Finding the biaxial strain in the (010) plane that gives BaZrS3 (Pnma) a chosen in-plane stress

The question here is which biaxial strain in the (010) plane sets the in-plane stress of BaZrS3 (Pnma) to 1.336 GPa, within 0.300 GPa, and we answer it with CHGNet 0.3.0+D3(BJ) calculations in the chgnet package. Calculations are possible at -3, -1.5, +1.5 and +3 % and at no intermediate or further settings.

Our first run uses +3 % and returns 2.697 GPa. The current result is too high. It is known that more stretching needs more tensile stress. The search accordingly steps to +1.5 %, where the value becomes 1.435 GPa. With this value inside the tolerance, no further run is needed.